At which pressure does CdSe (wurtzite) reach a maximum zone-centre phonon frequency without LO shift of 216 cm⁻¹, within 2 cm⁻¹? We determine this by PBEsol calculations with VASP. The runs can only be carried out at the following settings: 0, 2, 4, 6 and 8 GPa.

The starting point is 0 GPa, with a result of 185 cm⁻¹.

Because the opening run was made at an extreme setting and already gave a value that is too low, the search can only move in one direction. We continue with 2 GPa, which yields 196 cm⁻¹.

From a linear estimate through the two most recent runs, the target should lie at about 5.6 GPa. The next run is at 6 GPa, the nearest available setting, and gives 216 cm⁻¹.

The result is within the tolerance, which completes the search. In total we made three runs.

The following table summarises the runs in the sequence in which they were performed.

| pressure (GPa) | max. phonon at Γ, no LO shift (cm⁻¹) |
|---|---|
| 0 | 185 |
| 2 | 196 |
| 6 | 216 |